Here the search runs over crystals, not settings: 11 crystals that contain nitrogen, each calculated in turn with PBE+D3 in CP2K, until one has a mean nearest-neighbour distance of 2.5910 Å within 0.0200 Å. This table lists the known mean atomic mass of each candidate.

| candidate | structure | mean atomic mass (u) |
|---|---|---|
| MgIn2N2 | R-3m | 56 |
| InN | zinc blende | 64 |
| ZnSiN2 | R3m | 30 |
| Al6GaN7 | R3m | 24 |
| Al5GaAs2N4 | P31m | 34 |
| Al4PN3 | R3m | 23 |
| AlGaIn2N4 | I-4 | 48 |
| Ga2AsN | R3m | 57 |
| La5AsN4 | C2/m | 83 |
| Ga3AlN4 | Pm | 37 |
| AlBN2 | P-6m2 | 16 |

In earlier results for crystals that contain nitrogen, the mean nearest-neighbour distance mostly rises with the mean atomic mass, so a higher mean atomic mass points to a larger mean nearest-neighbour distance. This guides our choice.

Candidate one is Al6GaN7, and its mean nearest-neighbour distance is 1.8980 Å. Too low. We pick a crystal with a higher mean atomic mass, La5AsN4 (83 u), and get 2.6004 Å. So this is the crystal we wanted, found after two runs.